## Finding a target minimum direct gap among crystals of space group I-42m

Which of 11 crystals of space group I-42m has a minimum direct gap of 3.53 eV, within 0.10 eV? I calculated the minimum direct gap with PBE in the unnamed code, one candidate at a time.

Values of the formation energy from earlier calculations are available for all candidates. They are listed here.

```json
[
  {"candidate": "TiTa2SnO8", "formation energy (eV/atom)": -2.4042},
  {"candidate": "Zr3HfSe8", "formation energy (eV/atom)": -1.0764},
  {"candidate": "ZrHf2SnO8", "formation energy (eV/atom)": -2.9234},
  {"candidate": "LuYAl2O6", "formation energy (eV/atom)": -3.2063},
  {"candidate": "Hf3TiO8", "formation energy (eV/atom)": -3.3147},
  {"candidate": "HfTi3S8", "formation energy (eV/atom)": -1.0750},
  {"candidate": "Be3HgO4", "formation energy (eV/atom)": -1.8384},
  {"candidate": "YScAl2O6", "formation energy (eV/atom)": -3.1514},
  {"candidate": "Zr3TiO8", "formation energy (eV/atom)": -3.2957},
  {"candidate": "Na3BiO4", "formation energy (eV/atom)": -1.2794},
  {"candidate": "ZrHf3O8", "formation energy (eV/atom)": -3.4014}
]
```

For crystals of space group I-42m, earlier results indicate that a higher formation energy mostly goes with a smaller value of minimum direct gap, and I chose the candidates with this in mind. The first candidate is Na3BiO4, and its minimum direct gap comes out as 1.57 eV. The result lies below the target, so the next candidate was TiTa2SnO8, with a lower formation energy of -2.4042 eV/atom. Its result is 0.75 eV. Against the rule of thumb, TiTa2SnO8 took the result further from the target. The formation energy alone does not decide the outcome, and the search goes on. Since the result is too low, the next candidate has a lower formation energy. I chose Hf3TiO8 (-3.3147 eV/atom), which gives 3.54 eV. So this is the crystal that the search was meant to find, reached after three runs.